## Matching a desired formation energy within crystals that contain zinc

Which of 9 crystals that contain zinc has a formation energy of -1.730 eV/atom, within 0.070 eV/atom? To answer this, the formation energy is calculated candidate by candidate at the SevenNet-0 level using SevenNet 0.13.0.

Each candidate is listed below together with its mean atomic mass, which is known beforehand.

```
candidate            mean atomic mass (u)
Zn3Se2S (I-4m2)                     64.36
Zn3Al (P6_3/mmc)                    55.78
GdZn2 (cubic Laves)                 96.00
Mg2Zn5O7 (Cm)                       34.82
MgZnO2 (P-6m2)                      30.42
Mg2ZnO3 (P-6m2)                     27.00
MgZn4O5 (Cm)                        36.58
MgZnSn2As4 (Aem2)                   78.35
ZnHgSn2O6 (R3)                      59.94
```

Among crystals that contain zinc, previous calculations show that a higher mean atomic mass generally accompanies a higher formation energy. The selection is informed by this correlation. MgZnSn2As4 is calculated first and gives -0.245 eV/atom. The result is above the target, so MgZn4O5, with a lower mean atomic mass of 36.58 u, is calculated next and gives -1.704 eV/atom. As this matches the target within the tolerance, the crystal sought has been found and the search terminates.